We want to find the biaxial strain in its plane at which Bi3SbTe4Se2 (single layer) has a band gap of 1.535 eV, to within 0.010 eV, using GLLB-SC calculations in GPAW 26.7.0. All structures were first relaxed with PBEsol and then used as they were. Calculations are available only at the following settings: -0.75, 0, +0.75 and +1.5 %.

The search opens with a run at 0 %, which gives 1.664 eV.
Being above the target, this result calls for a second run to find the trend. At +0.75 % we obtain 1.599 eV.
Following a straight line through the previous two results leads to about +1.49 %, so the next run is at +1.5 %. It gives 1.535 eV.
Since this agrees with 1.535 eV within the tolerance, the search is complete after three runs.